### Finding the biaxial strain in the (001) plane that gives ZnTe (zinc blende) a chosen band gap

We look for the biaxial strain in the (001) plane at which ZnTe (zinc blende) has a band gap of 1.093 eV. A result within 0.010 eV of this counts as a match. All runs use PBEsol in VASP 6.6.1. The settings available to us are limited to -1.5, 0, +1.5 and +3 %, so the search has to stay within these values.

To start, we run the calculation at 0 %. It gives 1.235 eV.

This is too high. From one run alone we cannot tell which way to move, so a second run is made at +1.5 %. It gives 1.095 eV. That result lies within the tolerance, and we can stop here. The search took two runs.